The aim is the strain along [0001] under uniaxial stress that brings the volume per atom of GeSn5 (P3m1) to 31.749 Å³ within 0.020 Å³. The calculations use GFN1-xTB in tblite 0.8.0. Calculations are available only at -4.5, -3, -1.5 and 0 %.

We begin at −1.5 %, which gives 32.125 Å³. The value so far is too high. Since stretching a crystal usually gives it more volume, the next run used −4.5 %, which gave 31.757 Å³. This result lies within the tolerance, which ends the search after two runs.